The goal here is to find the pressure at which AlNiCu2 (F-43m) has a mean nearest-neighbour distance of 2.471 Å, within 0.001 Å. We answer this with WC, using SIESTA. The runs can only be made at the following settings: 0, 1.5, 3 and 6 GPa.

A first calculation at 0 GPa yields 2.477 Å. We know that pressure usually brings the atoms closer together. With the current value too high, this points to 1.5 GPa as the next setting, which gives 2.471 Å. That is close enough to 2.471 Å, and no further runs are needed.